I looked for the strain along [0001] under uniaxial stress at which MgPb2TeSe2 (P-3m1) has a band gap of 0.23 eV, within 0.01 eV. The runs used PBEsol in GPAW. The calculations can only be done at 0, +0.8, +1.6 and +2.4 %, so those are the values to pick from.

At 0 %, the result was 0.32 eV. The value from the first run was too high, and that run already used an extreme setting. So the search can only go one way. +0.8 % comes next and gives 0.27 eV. A linear estimate from the last two runs puts the target near +1.44 %. I used +1.6 %, the closest setting available. The result was 0.23 eV. This lies within the tolerance of the target. The search took three runs.